## Finding the biaxial strain in the (001) plane at which ZrHfW2Mo2 (Imm2) reaches a chosen volume per atom

The task is to find the biaxial strain in the (001) plane at which ZrHfW2Mo2 (Imm2) has a volume per atom of 17.952 Å³, to within 0.020 Å³, using calculations with PBEsol in GPAW. For this task, the runs have been set up at 0, +0.75, +1.5 and +2.25 % and at no other settings.

The first calculation, at 0 %, yields 17.834 Å³.

Since the value is too low and stretching a crystal usually gives it more volume, there is no need to test settings on the other side. The next run, at +0.75 %, produces 17.956 Å³.

This meets the target of 17.952 Å³ within the tolerance, and the search is complete.